Which of 12 crystals of space group P-4m2 has a formation energy of −0.159 eV/atom, within 0.030 eV/atom? Runs with HSE06 in VASP test one candidate at a time. Table: mean nearest-neighbour distance for each candidate, from earlier calculations.

```
candidate,mean nearest-neighbour distance (Å)
MgZn3Se4,2.48
AlAgS2,2.35
In3AuP2Te2,2.63
HgPbS2,2.66
AlAgSe2,2.48
AlAgTe2,2.68
B2AsP,1.99
In2BiP,2.68
Al3CuAs2Se2,2.44
In2BiSb,2.87
B2PN,1.73
SiSn3O8,1.78
```

The choice uses a trend seen before in crystals of space group P-4m2. Crystals of this kind with a larger mean nearest-neighbour distance mostly have a higher formation energy.

The search starts with MgZn3Se4. Result: −0.999 eV/atom. Too low. So the next candidate has a larger mean nearest-neighbour distance. This is In2BiSb, at 2.87 Å. Result: −0.143 eV/atom. This is the crystal we were looking for. No further candidate is needed.